The aim is to establish, by MACE-MPA-0 calculations in MACE, the strain along [0001] under uniaxial stress at which the density of GeC (P6_3mc) equals 5.734 g/cm³ to within 0.009 g/cm³. Only the settings -4.5, -3, -1.5 and 0 % are available for calculation.

At 0 % the result is 5.674 g/cm³. The value so far is too low. Since stretching a crystal usually lowers its density, the next setting is -3 %, on the side this indicates. It gives 5.792 g/cm³. A straight line through the last two runs reaches the target at about -1.5 %. The nearest available setting is -1.5 %, which gives 5.732 g/cm³. The value falls within tolerance, which concludes the search after three runs.